# The mean nearest-neighbour distance of In3Sb2As (I-4m2) as a function of biaxial strain in the (100) plane, with a search for a target value

For In3Sb2As (I-4m2), I want the biaxial strain in the (100) plane that puts the mean nearest-neighbour distance at 2.749 Å, within 0.001 Å. The runs use PBEsol in Quantum ESPRESSO 7.5. I can give results for -0.75, 0, +0.75 and +1.5 % only, since these are the settings at which runs are possible.

The first run, at 0 %, gives 2.743 Å.

The value so far is too low. Since stretching a crystal usually moves its atoms apart, I moved to +0.75 %, which gave 2.750 Å.

This result is within the tolerance, which ends the search after two runs.